Using r2SCAN+rVV10 in the unnamed plane-wave code, we determined the biaxial strain in the (001) plane required for the mean nearest-neighbour distance of MgCdPb2O4 (I4mm) to equal 2.1944 Å within 0.0010 Å. Runs are available at -0.8, 0, +0.8 and +1.6 % and at no other settings.

We began at 0 %, which yielded 2.1745 Å. The value obtained so far was too low. Since stretching a crystal usually moves its atoms apart, the next run used +1.6 %, which gave 2.1941 Å. The result is within the tolerance, and no further runs were needed. In total the search took two runs.